For Ti2NbN3 (P-3m1), I searched for the strain along [0001] under uniaxial stress that gives a volume per atom of 10.038 Å³ within 0.004 Å³, using calculations with PET-OMat-S in UPET. My calculations are limited to the settings -1.5, -0.75, 0, +0.75 and +1.5 %.

My first run, at 0 %, gave 10.078 Å³. Because stretching a crystal usually gives it more volume, and my value was too high, I tried −1.5 % next and obtained 10.038 Å³. Since this lies within the tolerance, I took it as the final result and stopped.